We sought, among 15 crystals of three elements, one with a band gap of 0.92 eV, within 0.10 eV. The band gap was calculated for one candidate at a time, using PBEsol+D3(BJ) in GPAW 26.7.0.

Each candidate's mean atomic mass, known in advance, appears in the table below.

```
candidate,mean atomic mass (u)
Cd4SeS3 (P-43m),78.1
Al5GaN6 (P31m),24.1
LiHF2 (R-3m),11.5
LaLuO3 (cubic perovskite),72.4
Li2AuGe (F-43m),70.9
AlAgO2 (P6_3/mmc),41.7
Ag3IO (Pm-3m),93.3
Al4AsP3 (Amm2),34.5
KAlSi (half-Heusler),31.4
B4AsN3 (P-43m),20.0
ZnGeN2 (P-6m2),41.5
TlCuS2 (P-4m2),83.0
CdHgS2 (R3m),94.3
Cd2TeSe (P-4m2),107.8
AgGaS2 (I-42d),60.4
```

Earlier results for crystals of three elements show that those with a higher mean atomic mass mostly have a smaller band gap, and this trend guided the choice of candidates.

1. The first candidate, Al5GaN6, gives a band gap of 3.75 eV.
2. Next, Li2AuGe was chosen for its higher mean atomic mass of 70.9 u, since the previous value was too high. It yields 0.00 eV.
3. From the last two results, a straight line meets the target at a mean atomic mass of roughly 59.4 u. Among those left, AgGaS2 is nearest with 60.4 u, and its result is 0.92 eV.

Since its value matches the target of 0.92 eV within the tolerance, this crystal is the one that was looked for.